Locating a target value of volume per atom among crystals that contain oxygen

We sought, among 10 crystals that contain oxygen, a crystal with a volume per atom of 10.473 Å³, within 0.200 Å³. The volume per atom was calculated for one candidate at a time with PET-OMAD-S in UPET. The table below lists the candidates together with their mean atomic mass, which is known in advance.

```
candidate,structure,mean atomic mass (u)
WMoO5,Cmmm,51.4
Na2TaNbO6,P4/mmm,41.6
LaTaO4,Cmc2_1,64.0
ZrTiO4,Pmma,33.8
MgO,rock salt,20.2
NbAlO4,C2/c,30.6
PbTiO3,I4/mcm,60.6
WO3,P-42_1m,58.0
SnO2,P2_1/c,50.2
WO3,P4/ncc,58.0
```

Among crystals that contain oxygen, a higher mean atomic mass has in earlier results mostly gone with a larger volume per atom. The selection of candidates was guided accordingly. The first candidate is MgO, for which the volume per atom comes out at 9.384 Å³. As the result falls short of the target, we turned to NbAlO4, whose mean atomic mass is higher (30.6 u). The calculated value is 9.426 Å³. The value lies below the target. The next candidate, ZrTiO4, has a higher mean atomic mass of 33.8 u and yields 12.721 Å³. After three runs, the search was stopped without a match. On the basis of the results obtained and the rule used to guide the search, the crystal sought should have a mean atomic mass between 30.6 u and 33.8 u, but none of the untried candidates falls within this range. The closest value found was that of NbAlO4, at 9.426 Å³.